At which biaxial strain in the (11-20) plane does the in-plane stress of GaN (wurtzite) come to 11.1 GPa, within 1.0 GPa? Calculations with PBEsol in CP2K answer this. Runs are available only at the following settings: -3, -1.5, +1.5 and +3 %.

The search starts at +1.5 %, which gives 5.5 GPa.

So far the result is too low. It is known that more stretching needs more tensile stress, which points the search toward +3 %. That run gives 10.7 GPa. That is within the tolerance, so the search ends here.